Finding the biaxial strain in the (001) plane that gives SrCaHf2O6 (I-42m) the effective electron mass we want

Which biaxial strain in the (001) plane gives SrCaHf2O6 (I-42m) an effective electron mass of 0.94 mₑ, to within 0.02 mₑ? We find out by calculating with LDA in the unnamed plane-wave code. The runs are limited to -3.6, -2.4, -1.2 and 0 %, and nothing in between.

Running first at 0 %, we get 0.87 mₑ. Starting at an end of the range, we get a value that is too low. That leaves one direction to search in. −1.2 % comes next and gives 0.94 mₑ. Close enough: the result sits within the tolerance, so the search ends here.